# MoO2 (single layer): setting the mean nearest-neighbour distance by biaxial strain in its plane

The question is which biaxial strain in its plane brings the mean nearest-neighbour distance of MoO2 (single layer) to 2.08 Å, within 0.01 Å. Calculations with PBE in SIESTA answer it. The set of possible settings is limited to 0, +1, +2 and +4 %.

The first run, at +1 %, gives 2.05 Å.

So far the result is too low. Since stretching a crystal usually moves its atoms apart, the next setting is +4 %. It gave 2.08 Å.

The result lies within the tolerance. No further runs are needed.